**Adjustment of pressure to set the lattice parameter a of Al6AsP5 (P-4m2)**

At which pressure does the lattice parameter a of Al6AsP5 (P-4m2) come to 3.904 Å, within 0.003 Å? Runs with PET-OMat-S in UPET were made to find out. Runs were possible only at the following settings: 0, 1, 2, 3 and 4 GPa.

At 0 GPa, the first run gave 3.920 Å. With the value so far too high, the search moved to the side indicated by the physics, because pressure usually shortens the lattice parameters. The run at 2 GPa gave 3.889 Å.

From the last two runs, a linear estimate pointed to about 1.0 GPa. At 1 GPa, the nearest setting available, the result was 3.904 Å. This was close enough to 3.904 Å, and the search was closed after three runs.